This search looks for the share of Cu replaced by Nb at which the distance to the site's neighbours of Al2Cu (I4/mcm) comes to 2.67 Å, to within 0.01 Å. HSE06 calculations, run in the unnamed code. The available settings are 0, 6.25, 12.5 and 25 %, and no others can be run.

Run 1: 25 %, result 2.70 Å. Run one sat at the edge of the available settings and came out too high. With one side left to search, 12.5 % is next. Result: 2.67 Å. Close enough to the target of 2.67 Å. Search finished.